The task is to find, among 12 films that contain magnesium, one with a band gap of 0.72 eV (within 0.10 eV). Candidates are calculated one by one using PBE in VASP. Here is the mean nearest-neighbour distance of each candidate, from earlier calculations.

```
candidate         crystal structure                    film  mean nearest-neighbour distance (Å)
Mg3SnPb2Se6(010)               C2/m                  18.5 Å                                 2.77
MgCdSe2(11-20)                 P3m1                   6.5 Å                                 2.57
Mg2SeS(11-20)                   R3m                   8.3 Å                                 2.44
MgHf2O5(001)                   Cmcm                  10.5 Å                                 1.97
SrMg2N2(11-20)                P-3m1                   7.3 Å                                 2.19
Mg2Ge(111)             antifluorite                   7.4 Å                                 2.73
Mg2ZnCdS4(11-20)               P3m1                   4.0 Å                                 2.35
MgZrO3(11-20)                   R3c                   8.0 Å                                 2.01
Mg2ZnCdO4(110)                 P4mm                   8.9 Å                                 2.10
CaMg3Cd2(110)                     –  8 Å, Ca at the surface                                 2.97
Mg3Br4F2(100)                I4/mmm                   7.8 Å                                 2.28
MgIn3(111)               Cu3Au type                   8.0 Å                                 3.23
```

We can use a trend seen before in films that contain magnesium: a larger mean nearest-neighbour distance mostly comes with a smaller band gap. It points to the next candidate. First up is Mg3Br4F2(100), with a band gap of 3.87 eV. Since the result is too high, we turn to MgIn3(111), which has a larger mean nearest-neighbour distance (3.23 Å). It gives 0.00 eV. Drawing a straight line through the last two results, the target should lie near a mean nearest-neighbour distance of 3.05 Å. The closest remaining candidate is CaMg3Cd2(110) (2.97 Å), which gave 0.00 eV. That is below the target. A crystal with a smaller mean nearest-neighbour distance should help, so Mg3SnPb2Se6(010) (2.77 Å) is next, giving 0.41 eV. By a linear estimate, the target needs a mean nearest-neighbour distance of about 2.62 Å. Among the remaining crystals, MgCdSe2(11-20) is closest at 2.57 Å. Its result is 2.16 eV. The linear estimate is a mean nearest-neighbour distance of about 2.73 Å. Mg2Ge(111), whose mean nearest-neighbour distance is 2.73 Å, comes nearest and gives 0.69 eV. That fits the target of 0.72 eV. The crystal is found after six runs.